Among 10 sheets that contain zirconium, we look for one with a band gap of 0.75 eV, within 0.07 eV. Each candidate is calculated in turn, using r2SCAN+D3(BJ) in VASP. The mean nearest-neighbour distance of each candidate is known from earlier calculations and is listed below.

| candidate | form | mean nearest-neighbour distance (Å) |
|---|---|---|
| Zr3Se2S4 | 2 layers | 2.589 |
| Zr2Se3S | 3 layers | 2.625 |
| Zr2Hf3S10 | single layer | 2.543 |
| ZrTiP2Cl2 | single layer | 2.483 |
| ZrHfS4 | single layer | 2.545 |
| ZrHfTe2Se2 | 2 layers | 2.740 |
| ZrHf2Te2S4 | single layer | 2.612 |
| ZrHfSn2S8 | single layer | 2.537 |
| ZrTaSe2S2 | 3 layers | 2.529 |
| ZrTi2Sn2Se10 | 2 layers | 2.609 |

Among sheets that contain zirconium, a larger mean nearest-neighbour distance has mostly gone together with a smaller band gap in earlier results, and we use this to choose.

We start with Zr3Se2S4, whose band gap comes out as 1.18 eV.

The result lies above the target. We therefore move to Zr2Se3S, with a larger mean nearest-neighbour distance of 2.625 Å, and obtain 0.79 eV.

That matches 0.75 eV within the tolerance, so this crystal is the one sought, found after two runs.